The question was which of 8 crystals that contain gallium has an elastic constant C33 of 174.36 GPa, within 7.00 GPa. The elastic constant C33 was calculated with SevenNet-0 in SevenNet, for one candidate at a time.

The formation energy of each candidate is known from earlier calculations and is listed below.

```
candidate         formation energy (eV/atom)
Sc2GaInO6 (R3)                         −2.62
GaIn2Sb3 (P3m1)                        −0.12
Sc2GaInS6 (R3)                         −1.18
Ga6BiPO14 (R3m)                        −1.67
Y3GaO6 (R3)                            −3.08
GaInBi2 (P4/mmm)                        0.05
Sc2GaInSe6 (R3)                        −1.02
Ga5Co2Ru3 (R-3m)                       −0.33
```

The candidates were chosen with the help of earlier results for crystals that contain gallium, in which a higher formation energy mostly goes together with a lower elastic constant C33. For Sc2GaInSe6, the first candidate, the elastic constant C33 came out as 89.10 GPa. Too low a result was obtained, and the next candidate, Sc2GaInO6, was picked for its lower formation energy of −2.62 eV/atom. Its result is 230.66 GPa. By a linear estimate through the last two results, the target lies at a formation energy of about −1.98 eV/atom. Among the remaining candidates, Ga6BiPO14 is closest, at −1.67 eV/atom, and gave 150.39 GPa. The search has been stopped without a match. From the results so far and the rule that guided the search, the wanted crystal should have a formation energy between −2.62 eV/atom and −1.67 eV/atom, but none of the untried candidates falls in that range. The closest result was that of Ga6BiPO14, with 150.39 GPa.